**Searching crystals of space group P-3m1 for a target Debye temperature**

The aim is to find, among 13 crystals of space group P-3m1, one whose Debye temperature is 749.48 K within 10.00 K. Candidates are done one at a time, with PET-OMAD-S in UPET 0.3.1. The volume per atom of each candidate is known from earlier calculations. The table lists it.

```
candidate,volume per atom (Å³)
Ba2SnS3,29.288
ZrTi2Os3,15.327
Ca3Cd2Hg,26.352
Si3Ge,20.593
SrZn2N2,13.163
Sc3Au2Rh,17.973
Zr2VC3,11.268
Ca2MgTe3,29.187
Ti3Ru2Os,14.187
Al2InPt,20.144
CaMg2SbAs,25.272
LiCu2AgTe2,18.752
CuAuSb2,20.877
```

Earlier results on crystals of space group P-3m1 give a trend. Where the volume per atom is larger, the Debye temperature is mostly lower. The choice of candidate follows it. First comes SrZn2N2, with a Debye temperature of 507.62 K. The result lies below the target. Next is Zr2VC3, with a smaller volume per atom of 11.268 Å³. It gives 745.22 K. This crystal meets the target of 749.48 K. The search stops here.